# Matching a wanted change in volume per atom within a set of lithium-doped crystals

The search covered 9 lithium-doped crystals, and the aim was a change in volume per atom of −0.966 %, within 0.060 %. The change in volume per atom was obtained for each candidate in turn with PET-OMat-S+D3(BJ) in UPET 0.3.1. Earlier calculations had already given the distance to the site's neighbours for every candidate. These values are collected below.

```
candidate   crystal structure                                                               defect  mean distance to neighbours (Å)
ZnGeN2                   R-3m                                           Li-doped, cell of 28 atoms                           2.2384
ZnBe3O4                 I-42m  Li-doped, +0.5% biaxial strain in the (001) plane, cell of 40 atoms                           1.8486
Zn2SeS                    R3m                                           Li-doped, cell of 28 atoms                           2.4187
Si3GeC4                 P-43m                                           Li-doped, cell of 32 atoms                           2.0713
ZnCd3S4                 P-43m                                           Li-doped, cell of 32 atoms                           2.3866
Ge                    diamond                                           Li-doped, cell of 32 atoms                           2.4133
MgZn5Te3S3                 Pm                                           Li-doped, cell of 24 atoms                           2.5109
MgZn3O4                  P3m1   Li-doped, −2% biaxial strain in the (0001) plane, cell of 32 atoms                           1.9416
NaMgSb                 P4/nmm                                           Li-doped, cell of 24 atoms                           3.1560
```

For lithium-doped crystals, earlier work had found that the change in volume per atom tended to be smaller when the distance to the site's neighbours was larger. This served as a guide in choosing candidates.

The search began with Li-doped Si3GeC4, which gave 0.363 %. Since the result was too high, the search moved to Li-doped MgZn5Te3S3, a crystal with a larger distance to the site's neighbours of 2.5109 Å. Its value was −0.974 %. The crystal examined last was accordingly the one being looked for.